# Search over share of Zn replaced by Cd for a target density in MgZnO2 (Pm)

The following runs, performed with r2SCAN in VASP 6.6.1, seek the share of Zn replaced by Cd that brings the density of MgZnO2 (Pm) to 4.89 g/cm³, with a tolerance of 0.04 g/cm³. Calculations are available only at the following settings: 0, 33.3, 66.7 and 100 %.

The search begins at 66.7 %, where the result is 4.80 g/cm³. As the result falls short of the target and the direction of change is not yet known, a further run follows at 33.3 %, giving 4.55 g/cm³.

The direction of the last step was wrong. A run on the opposite side, at 100 %, gives 4.99 g/cm³. Between the neighbouring settings 66.7 % and 100 % the result passes the target of 4.89 g/cm³, but neither setting comes within the tolerance. The setting 66.7 % gives the closest value, 4.80 g/cm³. Interpolating linearly, the target would be reached at roughly 82 %.